**Search over thickness of a hydrogen-capped film with (10-10) faces for a target electron affinity in SiGe (wurtzite)**

This section determines the thickness of a hydrogen-capped film with (10-10) faces that gives SiGe (wurtzite) an electron affinity of 3.65 eV, within 0.01 eV, from PBEsol calculations in GPAW 26.7.0. The available settings are limited to 6.8, 10.2, 13.6 and 16.9 Å.

The first run, at 13.6 Å, gives 3.69 eV. Since one run alone does not reveal the direction and the value is too high, we try 10.2 Å next and obtain 3.65 eV. This lies within the tolerance of the target, and the search ends here.